To find the share of Ti replaced by Zr that brings the lattice parameter b of Hf4Ti3IrSi8 (Pm) to 3.7991 Å (within 0.0020 Å), a series of PBEsol calculations was run in the unnamed plane-wave code. Runs are available only at 0, 33.3, 66.7 and 100 %.

First, at 0 %: 3.7502 Å. Too low at the extreme setting means every candidate left lies on one side of it. The next run uses 66.7 % and returns 3.7833 Å. A straight line through the last two runs reaches the target at about 99 %. The nearest available setting is 100 %, which gives 3.7997 Å. Since this is within tolerance, the search ends after three runs.